## Search among crystals of space group P6_3/mmc that contain antimony for a target density of states near the Fermi level

Of 8 crystals of space group P6_3/mmc that contain antimony, one was sought with a density of states near the Fermi level of 0.71 states/eV per atom, within 0.03 states/eV per atom. The density of states near the Fermi level was calculated candidate by candidate, using r2SCAN in VASP 6.6.1. The crystal structures had been relaxed with PBEsol before these calculations. Candidates, with their mean atomic mass already known:

| candidate | mean atomic mass (u) |
|---|---|
| TiNi2Sb | 71.8 |
| SbTe | 124.7 |
| EuPdSb | 126.7 |
| MnSbO3 | 44.9 |
| HfNi2Sb | 104.4 |
| EuCuSb | 112.4 |
| ZrNi2Sb | 82.6 |
| MnNi2Sb | 73.5 |

Previous results for crystals of space group P6_3/mmc that contain antimony had shown that the density of states near the Fermi level was mostly higher where the mean atomic mass was higher. This was used to pick candidates. The first crystal calculated was EuCuSb, with a result of 1.16 states/eV per atom. To bring the value down toward the target, a lower mean atomic mass was tried: MnNi2Sb, at 73.5 u, which gave 0.38 states/eV per atom. A linear estimate gave a mean atomic mass of about 90.0 u for the target. Among the remaining crystals, ZrNi2Sb (82.6 u) came nearest. It gave 0.70 states/eV per atom. That matched the target of 0.71 states/eV per atom within the tolerance, and the search among crystals stopped here.